Find, with PBEsol in CP2K 2026.2, the biaxial strain in the (0001) plane that gives AlGaInSb3 (P3m1) a density of 5.012 g/cm³ within 0.005 g/cm³. Runs can be made at 0, +0.5, +1 and +1.5 % only.

The run at 0 % comes out at 5.051 g/cm³. Because stretching a crystal usually lowers its density, a value that is too high calls for +1 %. Result: 4.984 g/cm³. The last two runs, joined by a straight line, point to about +0.58 %. At +0.5 %, the closest available, the result is 5.015 g/cm³. This lies within the tolerance. Done after three runs.